### Finding the thickness of a film with (001) faces that gives KF (rock salt) a chosen minimum direct gap

For KF (rock salt), we look for the thickness of a film with (001) faces at which the minimum direct gap comes to 5.345 eV, within 0.008 eV. Each run is a calculation with PBEsol in GPAW. Calculations are available only at the following settings: 5.3, 10.6, 16 and 21.3 Å.

A first run at 21.3 Å yields 5.377 eV. Since the first run already sat at one end of the range of settings and its value was too high, the remaining candidates all lie on one side of it. Of these, 16 Å comes next, and it gives 5.365 eV. The change was in the right direction but not large enough. So we move further, to 10.6 Å, which gives 5.346 eV. This lies close enough to the target, and we stop here.